## Finding the pressure at which Ga4Sb3As (Cm) reaches a target change in volume per atom

Using MACE-MPA-0 in MACE, we search for the pressure at which the change in volume per atom of Ga4Sb3As (Cm) equals -3.7 % within 0.1 %. The settings you can choose from are 0.5, 1, 1.5 and 2 GPa, and nothing in between can be run.

The first run, at 1.5 GPa, gives -2.8 %.

That is too high. One run does not show which way to go, so the second run is at 1 GPa. It gives -1.9 %.

Fitting a straight line through the last two runs gives about 2.00 GPa for the target. The next run is therefore at 2 GPa, the nearest available setting, and gives -3.7 %.

The result is within the tolerance, and the search is finished after three runs.